Searching crystals that contain indium for a target mean nearest-neighbour distance

Can one of 12 crystals that contain indium reach a mean nearest-neighbour distance of 2.140 Å? A match within 0.030 Å counts. We test candidates one after another with PBEsol, run in VASP.

Here are the candidates with their mean atomic mass, which is already known.

```
candidate   structure  mean atomic mass (u)
Y6ZnInC2       P4/mmm                  73.8
Sc4AlInN6        C2/m                  33.8
Al3In2Sb4N        R3m                  81.2
In2B4Sb5N        P3m1                  74.6
InSi        rock salt                  71.5
V2InCuO6       P4/mmm                  37.6
Al2Ga3InN6       P31m                  38.5
Al3InP4         P-43m                  40.0
Y3InC           Pm-3m                  78.7
In3SbAsN           Cm                  92.5
Ga6InN7          R-3m                  45.1
InAlN2           P3m1                  42.5
```

For crystals that contain indium, earlier results point one way. When the mean atomic mass is higher, the mean nearest-neighbour distance is mostly larger too. That helps decide which candidate to try.

For Al3In2Sb4N, the first candidate, the mean nearest-neighbour distance is 2.498 Å. That is too high. So the next crystal should have a lower mean atomic mass. We pick Ga6InN7, with 45.1 u. It gives 2.132 Å. That is close enough to 2.140 Å. The search among the crystals ends here.